## Finding a crystal with a chosen volume per atom among crystals that contain calcium

Which of 11 crystals that contain calcium has a volume per atom of 31.20 Å³, to within 0.70 Å³? We calculate the volume per atom for one candidate at a time, using MACE-MPA-0 in MACE.

We begin with the mean atomic mass, already known for each candidate and collected in the table.

```
candidate	structure	mean atomic mass (u)
BaSr2Ca15	C2/m	50.8
CaZrMoO6	P312	35.9
CaZnO2	C2/m	34.4
CaBi3	Cu3Au type	166.8
BaCa2Sn3O9	P4/mmm	47.8
Ba2CaB2O6	C2/m	39.3
CaTaFePbO6	F-43m	58.0
CaZrAs2	R-3m	70.3
NaCaHfNbO6	F-43m	43.0
SrCaPb2S6	I-42m	73.4
Ba2CaNb3O9	Cmmm	49.2
```

Earlier results for crystals that contain calcium show that those with a higher mean atomic mass mostly have a larger volume per atom, and we use this to guide the choice among the candidates.

For Ba2CaNb3O9, our first candidate, the result is 13.90 Å³. This is too low, so we turn to a crystal with a higher mean atomic mass: SrCaPb2S6, whose mean atomic mass is 73.4 u. It gives 28.13 Å³. That falls short, so we pick a candidate with a higher mean atomic mass, namely CaBi3 (166.8 u), which yields 31.43 Å³. We have therefore found the crystal we were looking for, after three runs in total.